At which pressure does the lattice thermal conductivity at 300 K of CdSe (wurtzite) reach 3.9 W/(m K), within 0.2 W/(m K)? We answer this with PET-OMAD-S calculations in UPET 0.3.1. We can only run the calculation at the following settings: 0, 1, 2 and 3 GPa.

We begin with 2 GPa, which gives 5.3 W/(m K). Too high. With only one point we do not yet know which way to move, so we run at 3 GPa and get 3.9 W/(m K). That is within the tolerance, and the search ends here.